Among 14 point defects in crystals that contain phosphorus, a crystal with a change in volume per atom of 4.739 % (tolerance 0.200 %) is sought. Candidates are calculated one after the other with PET-OMat-S+D3(BJ) using UPET 0.3.1.

Values of the distance to the site's neighbours are available for all candidates from earlier calculations. They are set out in the following table.

```
candidate    crystal structure                      defect  mean distance to neighbours (Å)
TaP                     I4_1md  Mo-doped, cell of 36 atoms                           2.4902
Ga6AsP5                   P3m1                    6.67% Si                           2.3635
In2PBr                  Pmn2_1  Te-doped, cell of 32 atoms                           2.7832
GaInAsP                   Pmm2  Zn-doped, cell of 32 atoms                           2.4098
Al4GaP5                    I-4                      20% Se                           2.5109
AlPS4                     I222                       25% I                           2.8389
InBP2                    P-4m2  Al-doped, cell of 32 atoms                           2.3962
TaNbP2                    Imm2                    8.33% Ge                           2.5725
SnP2O6                      R3                    12.5% Si                           1.6309
LiZnP             half-Heusler  Pb-doped, cell of 48 atoms                           2.7003
Ga6As5P                   P3m1  In-doped, cell of 36 atoms                           2.5729
TaNbAsP                     Pc  Mo-doped, cell of 32 atoms                           2.5319
Al4Ga2As3P3               P3m1  Hg-doped, cell of 48 atoms                           2.5129
Al4AsP3                    R3m                    16.7% Te                           2.7045
```

The choice is guided by earlier results for point defects in crystals that contain phosphorus, in which the change in volume per atom is mostly larger where the distance to the site's neighbours is larger.

The first candidate is SnP2O6 with 12.5% Si, and its change in volume per atom comes out as -1.350 %. Since the result is too low, a larger distance to the site's neighbours is required. The candidate Ga6AsP5 with 6.67% Si (2.3635 Å) gives 0.612 %. Too low a value calls for a larger distance to the site's neighbours, and Pb-doped LiZnP, with 2.7003 Å, is calculated next, yielding 4.365 %. By a straight line through the last two points, the target lies near a distance to the site's neighbours of 2.7339 Å. Al4AsP3 with 16.7% Te, with 2.7045 Å, comes closest and gives 4.871 %. The crystal looked for is thus identified, its result matching the target of 4.739 %.